A crystal with a band gap of 0.880 eV, to within 0.100 eV, is to be found among 12 crystals of space group C2. Each candidate is calculated in turn with PBEsol in VASP 6.6.1.

For each candidate, the mean nearest-neighbour distance had already been calculated. These values are collected in the table below.

```
candidate      mean nearest-neighbour distance (Å)
BaTi2O5                                     1.9510
Mg3Zn3Ga4N8                                 1.9778
Zr2Hf2TiAlN6                                2.1316
Zn2Cu4GeSnSe8                               2.4040
Pb2P2S7                                     2.1860
V2Pb3O8                                     1.8786
Y2NbSbO8                                    1.9741
Cu2IN                                       2.0281
Li4TaNb2BiO12                               1.9865
NiCu                                        2.4594
Al2CdTe2Se2                                 2.5129
MgZn4CdO6                                   1.9884
```

Among crystals of space group C2, a larger mean nearest-neighbour distance has mostly been found together with a smaller band gap in earlier results, and the selection was guided accordingly.

The search begins with Li4TaNb2BiO12, which gives 1.485 eV.

A crystal with a larger mean nearest-neighbour distance is required, as the last value is too high. Zr2Hf2TiAlN6, whose mean nearest-neighbour distance is 2.1316 Å, yields 0.000 eV.

A straight line through the last two results puts the target at a mean nearest-neighbour distance of about 2.0456 Å. Of the remaining candidates, Cu2IN comes closest with 2.0281 Å, and it gives 0.000 eV.

A crystal with a smaller mean nearest-neighbour distance is required, as the last value is too low. MgZn4CdO6, whose mean nearest-neighbour distance is 1.9884 Å, yields 0.697 eV.

For the mean nearest-neighbour distance, the data obtained so far and the rule guiding the search place the wanted crystal between 1.9865 Å and 1.9884 Å. No untried candidate is found in this range, and the search is therefore closed without a match. Across four runs, the result nearest to 0.880 eV was recorded for MgZn4CdO6, at 0.697 eV.